### Choosing among crystals of space group Fd-3m by elastic constant C44

In this exercise, the elastic constant C44 of 12 crystals of space group Fd-3m is calculated one candidate at a time, using SevenNet-l3i5 in SevenNet 0.13.0, until one comes within 2 GPa of 15 GPa. Earlier calculations have already provided the formation energy for all the candidates, which are listed here.

| candidate | formation energy (eV/atom) |
|---|---|
| Sr2NF | -1.8988 |
| Lu2Zr2O7 | -3.3991 |
| Sc2Ti2O7 | -3.1756 |
| La2Zr2O7 | -3.4696 |
| Sc2Zr2O7 | -3.1737 |
| Sc2Sn2O7 | -2.3885 |
| SnTe2 | -0.0837 |
| SnS2 | -0.3742 |
| Sc2Hf2O7 | -3.3352 |
| SnSe2 | -0.3356 |
| SnO2 | -1.4467 |
| Cd2Ru2O7 | -0.9706 |

Among crystals of space group Fd-3m, a higher formation energy has mostly gone with a lower elastic constant C44 in earlier results. This helps us decide which candidate to try.

1. We start with Sr2NF. Its elastic constant C44 is calculated to be 37 GPa.
2. Since the value is too high, we try Cd2Ru2O7, whose formation energy is higher at -0.9706 eV/atom. The result is 71 GPa.
3. The result for Cd2Ru2O7 moved away from the target, against the rule of thumb, so the formation energy is not all that matters. The search continues. To bring the value down, we pick a crystal with a higher formation energy: SnTe2, at -0.0837 eV/atom. This gives 8 GPa.
4. From a straight line through the two most recent results, we need a formation energy of about -0.1822 eV/atom. SnSe2, with -0.3356 eV/atom, is the closest of the remaining candidates and gives 16 GPa.

That is within the tolerance, so the search ends here after four runs.